### Dependence of the density of TiO2 (Pnma) on biaxial strain in the (100) plane

The target is a density of 3.931 g/cm³ ± 0.010 g/cm³ for TiO2 (Pnma). The biaxial strain in the (100) plane is varied, and each setting is evaluated with PBEsol in VASP. Only the settings -1.2, 0, +1.2 and +2.4 % can be used for the runs.

The first run, at 0 %, gave 3.912 g/cm³. Because stretching a crystal usually lowers its density, a result that is too low indicates on which side the next setting lies. -1.2 % was therefore run, giving 3.962 g/cm³. Between -1.2 % and 0 %, two adjacent settings, the target of 3.931 g/cm³ is crossed, but neither result is close enough to it. The nearest value is 3.912 g/cm³, for 0 %. By linear interpolation, the target would be reached at about -0.5 %.